## Finding the pressure that gives ZnTe (P6_3mc) the wanted maximum zone-centre phonon frequency without LO shift

At which pressure does ZnTe (P6_3mc) have a maximum zone-centre phonon frequency without LO shift of 213.12 cm⁻¹? We accept a deviation of 2.00 cm⁻¹. The calculations use HSE06 in the unnamed code. You can run the calculation at 0, 1, 2 and 4 GPa, but at no other setting.

Run 1 is at 0 GPa. We get 200.30 cm⁻¹.
Our first run took an end setting. The value came out too low. So we can only move in one direction. We try 1 GPa and get 205.21 cm⁻¹.
From the last two runs, a straight line points to about 2.6 GPa. We use 2 GPa, the nearest available setting. The result is 209.84 cm⁻¹.
That was the right direction, but we are not there yet. Next we run at 4 GPa. It gives 218.48 cm⁻¹.
Settings 2 GPa and 4 GPa sit next to each other. The target 213.12 cm⁻¹ falls between their results. Neither is close enough. The nearer one is 2 GPa, with 209.84 cm⁻¹. Drawing a line between them, we reach the target at about 2.8 GPa.